This search covers 10 crystals of space group Cm that contain oxygen and looks for a bulk modulus of 152.27 GPa within 2.00 GPa, using SevenNet-0+D3(BJ) as implemented in SevenNet for one candidate after another. The following table collects the volume per atom of the candidates from earlier calculations.

| candidate | volume per atom (Å³) |
|---|---|
| Al2GaInO6 | 10.931 |
| Si4SN4O | 12.429 |
| ScGa2InO6 | 12.177 |
| In2Cd3GeO8 | 13.862 |
| Sc2SiGeO7 | 12.105 |
| HfTi2VO8 | 12.625 |
| La2SiGeO7 | 15.302 |
| Y2SiGeO7 | 13.761 |
| MgZnCdO3 | 13.438 |
| Lu2AlGaO6 | 11.996 |

For crystals of space group Cm that contain oxygen, earlier results show a bulk modulus that is mostly lower where the volume per atom is larger. We let this guide which candidate to try.

1. Our first calculation is for MgZnCdO3: 115.53 GPa.
2. To bring the value up we choose a smaller volume per atom: Al2GaInO6 has 10.931 Å³ and gives 152.23 GPa.

That meets the target of 152.27 GPa within the tolerance, and the search stops here.